This memo describes a search among 9 crystals of three elements for one with a basal-plane Drude plasma energy of 5.1 eV, within 0.1 eV. Candidates are calculated one by one with r2SCAN in the unnamed plane-wave code. For each candidate, the Fermi velocity is already known from previous calculations and is listed below.

| candidate | mean Fermi velocity (×10⁵ m/s) |
|---|---|
| ZrHfN2 (R-3m) | 8.56 |
| NiCu2Pt (P4/mmm) | 3.06 |
| AlCuAg (P3m1) | 9.59 |
| InNiAu2 (P4/mmm) | 5.60 |
| TaVC (P3m1) | 2.96 |
| AlCu2Pt (P-3m1) | 6.38 |
| Mo2AlC (P-6m2) | 3.67 |
| TiCuAg (P3m1) | 3.31 |
| NbAlC (R3m) | 5.93 |

Earlier results for crystals of three elements show that those with a higher Fermi velocity mostly have a higher basal-plane Drude plasma energy. This guides the choice of the next candidate. A first calculation, for InNiAu2, gives 6.4 eV. To lower the result, the next crystal has a lower Fermi velocity: Mo2AlC, at 3.67 ×10⁵ m/s. Its calculation gives 5.1 eV. This is the crystal in question, and no further candidates are examined.